Among 12 crystals of space group C2/m, I looked for a transverse speed of sound of 6.067 km/s to within 0.100 km/s, calculating one candidate at a time with PET-OMAD-S in UPET. I started from earlier calculations, which provide the mean nearest-neighbour distance of every candidate, as listed below.

```
candidate	mean nearest-neighbour distance (Å)
CuAu3Sn4	2.71
Cd3SnTe2Se2	2.84
BaSrAl8	2.81
ZrPtSn2Se8	2.59
TiMo5N6	2.14
Hf3Ti4N7	2.14
HfTa2W2C5	2.18
NbP2	2.45
Sc3Al2N5	2.10
YSc2N3	2.27
Hf6CN5	2.24
W6Mo	2.73
```

Earlier results offer a useful hint for crystals of space group C2/m. Those with a larger mean nearest-neighbour distance mostly have a lower transverse speed of sound, so I chose with that in mind.

I began with W6Mo and got 2.517 km/s. The value is too low, so the next candidate has a smaller mean nearest-neighbour distance: Sc3Al2N5, at 2.10 Å, giving 6.066 km/s. This crystal fits the target of 6.067 km/s, and I stopped there after two runs.